This section seeks the biaxial strain in the (110) plane that brings the minimum direct gap of Rb4ZrSe4 (P-43m) to 3.67 eV within 0.01 eV, using a series of HSE06@PBE calculations in GPAW 26.7.0. The structures used here are those obtained from a previous relaxation with PBEsol. The set of settings at which calculations were possible is limited to -2, -1, 0, +1 and +2 %.

The first calculation, at 0 %, gives 3.64 eV. The value lies below the target. To establish the direction in which to proceed, a second run is made at -2 %, with the result 3.71 eV. On a linear estimate from the last two points, the target should be reached at roughly -0.9 %. At -1 %, the nearest setting available, the calculation gives 3.67 eV. Since this agrees with the target of 3.67 eV to within the tolerance, the search concludes after three runs.